Among 14 crystals of space group C2/m that contain platinum, we look for a mean nearest-neighbour distance of 2.5430 Å within 0.0300 Å, computing each candidate with PBEsol in Quantum ESPRESSO 7.5. For each candidate we already know the mean atomic mass, given below:

```
candidate   mean atomic mass (u)
Co2PdPt                      105
Pt3Ge                        164
CuAu2Pt3                     174
CrPtO2                        70
Co2NiPt                       93
Ni2PdPt                      105
Ca2TiPtO6                     42
Fe2Ni4Pt3                    104
Co3PdPt2O6                    64
PtRu2                        132
Cu3Pt                         96
Zr4ZnPt                      104
Sr3Pt2O7                      64
Cu5Pt                         85
```

Earlier results for crystals of space group C2/m that contain platinum show that those with a higher mean atomic mass mostly have a larger mean nearest-neighbour distance. This guides the choice of the next candidate.

For Sr3Pt2O7, the first candidate, we obtain a mean nearest-neighbour distance of 2.1119 Å. To raise the result, we pick PtRu2, whose mean atomic mass is higher at 132 u. The calculation gives 2.6125 Å. Too high. Next comes Co2PdPt, with a lower mean atomic mass of 105 u. We obtain 2.6038 Å. This is too high, so we take a crystal with a lower mean atomic mass next: Co2NiPt, whose mean atomic mass is 93 u. It gives 2.4825 Å. The last two results define a line that meets the target at a mean atomic mass of roughly 99 u. We choose Cu3Pt, with 96 u, and get 2.5396 Å. This crystal matches the target of 2.5430 Å, and the search stops after five runs.